For GePb3S4 (P4/mmm), the pressure is varied until the mean nearest-neighbour distance reaches 2.803 Å within 0.002 Å. All runs use PBE in GPAW 26.7.0. The workflow accepts 0, 1, 2 and 3 GPa as settings and no others.

The initial run is made at 0 GPa and gives 2.842 Å. 1 GPa is chosen next because the value is too high and pressure usually brings the atoms closer together. The calculation returns 2.828 Å. The last two runs define a straight line that meets the target at about 2.8 GPa. The nearest possible setting, 3 GPa, yields 2.803 Å. This value is close enough to the target, and the search stops here.